**Search for a specified minimum direct gap in crystals of space group P3m1**

This section identifies which of 11 crystals of space group P3m1 reaches a minimum direct gap of 2.0 eV to within 0.1 eV. Each candidate is calculated in turn with G0W0@PBE in VASP. Prior to these calculations, the structures were relaxed with PBEsol. The mean atomic mass of each candidate is already known and is listed below.

```
candidate  mean atomic mass (u)
AlGaBN3                   24.92
Al2CS                     24.51
ZnCd2HgS4                 77.38
BaTiSe3                   84.42
Al3As2P                   43.63
Al5InN6                   27.81
ZnCdSeS                   72.21
AlBAs2                    46.91
Cd2PbSeS2                 95.85
ZnSiCS                    34.38
MgZnPI                    61.89
```

Earlier results for crystals of space group P3m1 link a higher mean atomic mass to a smaller minimum direct gap in most cases, and the candidates are chosen accordingly. We start with AlGaBN3, which gives 4.8 eV. To lower the result, we select BaTiSe3, with a higher mean atomic mass of 84.42 u. Its value is 1.4 eV. From the last two results, a linear estimate suggests a mean atomic mass of about 73.92 u. Among the remaining crystals, ZnCdSeS (72.21 u) is closest, and its value is 1.5 eV. Since the result falls short of the target, the next candidate has a lower mean atomic mass. This is MgZnPI (61.89 u), which gives 2.0 eV. With a result matching 2.0 eV, this crystal is the one sought, identified after four runs.